**Crystals of space group I-42d: search by band gap**

The goal is a band gap of 3.28 eV, within 0.10 eV, among 13 crystals of space group I-42d. We calculate candidates one by one with HSE06 in VASP. All structures come from a prior relaxation with PBEsol.

The following table gives the mean atomic mass, known in advance, for each candidate.

| candidate | mean atomic mass (u) |
|---|---|
| ZnSnSb2 | 106.9 |
| CuBTe2 | 82.4 |
| Mg2GeO4 | 26.5 |
| AlAgTe2 | 97.5 |
| AlAgSe2 | 73.2 |
| GaInSb2 | 107.0 |
| CuBO2 | 26.6 |
| TlCuSe2 | 106.5 |
| Ga2SbP | 73.0 |
| AlCuSe2 | 62.1 |
| In2AsP | 83.9 |
| LiTlSe2 | 92.3 |
| GaAgTe2 | 108.2 |

We choose candidates using a trend from earlier results for crystals of space group I-42d: where the mean atomic mass is higher, the band gap is mostly smaller.

We start with GaInSb2, which gives 0.61 eV. The value falls short, and AlCuSe2 (mean atomic mass 62.1 u, which is lower) comes next, giving 2.27 eV. Fitting a straight line to the last two results gives about 34.8 u for the mean atomic mass. The closest candidate left is CuBO2 (26.6 u), which yields 2.90 eV. This is too low, so we move to a crystal with a lower mean atomic mass: Mg2GeO4, with 26.5 u. It gives 5.15 eV. We close the search with four runs done and no hit. The wanted crystal should have a mean atomic mass between 26.5 u and 26.6 u, according to the results and the search rule, but the list of untried candidates holds none in that range. The closest value belongs to CuBO2, at 2.90 eV.